Adjusting biaxial strain in the (110) plane to reach a target density in HfIn3N4 (Pm-3m)

To find the biaxial strain in the (110) plane that gives HfIn3N4 (Pm-3m) a density of 9.369 g/cm³ (within 0.010 g/cm³), we ran a series of TPSS calculations in VASP 6.6.1. Keep in mind that the calculations are available at -0.8, 0, +0.8 and +1.6 % and at no other settings.

A first calculation at +0.8 % returns 9.228 g/cm³.

At this point the result is too low. It is known that stretching a crystal usually lowers its density. Following that, the next run uses 0 %, and the value there is 9.300 g/cm³.

Drawing a straight line through the last two results, the target falls at about -0.77 %. The nearest setting we can use is -0.8 %. It gives 9.373 g/cm³.

This is acceptably close to the target of 9.369 g/cm³, so the search is complete.